Which of 11 crystals of space group Fm-3m that contain oxygen has a longitudinal speed of sound of 7.781 km/s, to within 0.070 km/s? Candidates are calculated one after another with SevenNet-0 in SevenNet. The table below gives the known mean atomic mass for every candidate.

```
candidate,mean atomic mass (u)
Ba2HfTaO6,73
CaTa2O6,55
SrHf2PbO6,75
SrTi2SnO6,40
Ba2CeRuO6,61
Ba2ZrTaO6,64
Ba2TiTaO6,60
Ba2RuSnO6,59
NaLaTi2O6,35
SrTi2PbO6,49
BaSrRu2O6,52
```

The search is guided by earlier results for crystals of space group Fm-3m that contain oxygen: in these, a higher mean atomic mass is mostly accompanied by a lower longitudinal speed of sound.

The first candidate is Ba2CeRuO6, whose longitudinal speed of sound comes out as 5.411 km/s. This lies below the target. With its lower mean atomic mass of 35 u, NaLaTi2O6 is calculated next and gives 7.797 km/s. With this result inside the tolerance, the crystal sought has been found after two runs.